**Search over biaxial strain in the (11-20) plane for a chosen strain normal to the plane of Sr3ZrTi2O9 (P-3m1)**

The strain normal to the plane of Sr3ZrTi2O9 (P-3m1) depends on the biaxial strain in the (11-20) plane, and PET-OMAD-S runs in UPET are used to find where it reaches -0.97 %, within 0.10 %. Only the settings -1.5, -0.75, +0.75 and +1.5 % are supported for runs.

The first run, at +0.75 %, gives -0.52 %.

+1.5 % is chosen next because the value is too high and a crystal that is stretched in a plane usually gets thinner across it. The calculation returns -1.02 %.

The run at +1.5 %, with -1.02 %, meets the target of -0.97 %. In total the search needed two runs.

An interpolation between the runs puts the exact target of -0.97 % near +1.425 %.